Among 11 crystals that contain caesium, a crystal with a band gap within 0.20 eV of 6.59 eV is sought. Each candidate is calculated in turn with HSE06@PBE, using GPAW. All calculations start from structures relaxed with PBE. The table below gives the known mean atomic mass of every candidate.

| candidate | structure | mean atomic mass (u) |
|---|---|---|
| CsAlSiO4 | P6_3 | 36.00 |
| CsNaPb2F6 | R3 | 68.43 |
| Cs3K2Cl5 | P4/mmm | 65.42 |
| CsAsH2O4 | P2_1/m | 34.23 |
| Cs2NaYCl6 | Fm-3m | 59.04 |
| Cs2Zn3TeN2 | P6/mmm | 77.20 |
| CsCdBr3 | P6_3/mmc | 97.01 |
| Cs2SrZnBr6 | I4/m | 89.82 |
| Cs2Sn2I3Br3 | Pmmm | 112.37 |
| Cs2Li2SiO4 | P-1 | 41.31 |
| CsLiSO4 | P6_3 | 33.70 |

The choice is guided by earlier results for crystals that contain caesium, in which a higher mean atomic mass mostly coincides with a smaller band gap. We start with Cs3K2Cl5, which gives 6.17 eV. This lies below the target. With its lower mean atomic mass of 59.04 u, Cs2NaYCl6 is calculated next and gives 6.65 eV. This crystal satisfies the tolerance and is the one looked for, and the search concludes after two runs.